A search among films that contain indium for a specified ionisation energy

Which of 12 films that contain indium has an ionisation energy of 5.33 eV, within 0.04 eV? The ionisation energy is calculated for one candidate at a time with PBE in GPAW. All calculations start from geometries previously relaxed with r2SCAN. The table below lists the band gap of each candidate, taken from previous calculations.

| candidate | crystal structure | film | band gap (eV) |
|---|---|---|---|
| CuInS2(110) | I-42d | 9.7 Å | 0.67 |
| AlInP2(100) | Pmn2_1 | 8.0 Å | 1.97 |
| AlGaIn2P4(010) | Cm | 6.1 Å | 0.68 |
| InSb(10-10) | wurtzite | 15.9 Å | 0.37 |
| Al2InAs3(11-20) | P3m1 | 6.2 Å | 0.50 |
| In3As2N(100) | I-4m2 | 4.1 Å | 0.30 |
| InCl(001) | Cmcm | 9.0 Å | 1.95 |
| InP(11-20) | wurtzite | 4.2 Å | 2.06 |
| In2SbP(11-20) | P3m1 | 4.4 Å | 1.67 |
| In3SbP2(010) | Imm2 | 12.9 Å | 0.47 |
| InAs(001) | Pa-3 | 3.7 Å | 1.72 |
| InN(10-10) | wurtzite | 6.2 Å | 0.73 |

In earlier results for films that contain indium, the band gap and the ionisation energy mostly rise together, so that a larger band gap tends to accompany a higher ionisation energy. This informs the choice of candidate. The first result, for In3SbP2(010), is 4.60 eV. Being too low, the last result points to a larger band gap. AlInP2(100), with 1.97 eV, is calculated next and gives 5.55 eV. The straight line through the two most recent results reaches the target near a band gap of 1.62 eV. In2SbP(11-20), with 1.67 eV, is the closest candidate left. Its result is 5.08 eV. Drawing a straight line through the last two points gives a band gap of approximately 1.83 eV. Among the candidates not yet calculated, InAs(001) (1.72 eV) is nearest, and it gives 5.31 eV. This candidate satisfies the target within the tolerance, which completes the search after four runs.